The task is to pick out, from 12 films that contain nitrogen, a crystal whose minimum direct gap is 1.132 eV within 0.070 eV. Each candidate is calculated in turn with PBE, using VASP. Earlier calculations give the mean nearest-neighbour distance for every candidate, as follows:

| candidate | crystal structure | film | mean nearest-neighbour distance (Å) |
|---|---|---|---|
| GaAl3N4(11-20) | R-3m | 7.3 Å | 1.98 |
| Ga3AlN4(11-20) | P3m1 | 6.4 Å | 1.87 |
| YSc2N3(010) | Immm | 9.4 Å | 2.24 |
| Al2PN(11-20) | P3m1 | 3.5 Å | 1.92 |
| GaInN2(11-20) | P3m1 | 6.8 Å | 1.96 |
| Sc5GaN6(100) | C2/m | 6.8 Å | 2.17 |
| Al2Ga2PN3(110) | Fmm2 | 9.5 Å | 1.93 |
| InAlN2(11-20) | P3m1 | 6.7 Å | 1.91 |
| In3SbAsN(11-20) | P3m1 | 6.3 Å | 2.45 |
| GaAlN2(100) | Pmn2_1 | 4.8 Å | 1.85 |
| ScAl2GaN4(010) | Cm | 4.9 Å | 1.87 |
| B2PN(11-20) | P3m1 | 7.2 Å | 1.63 |

The choice was guided by earlier results for films that contain nitrogen, where those with a larger mean nearest-neighbour distance mostly had a smaller minimum direct gap.

Starting with Al2Ga2PN3(110), the result was 1.013 eV.

Too low, so the search moved to a smaller mean nearest-neighbour distance. The next candidate, InAlN2(11-20) with 1.91 Å, gave 1.103 eV.

That matches the target of 1.132 eV within the tolerance, so this is the crystal I was looking for. It took two runs to find it.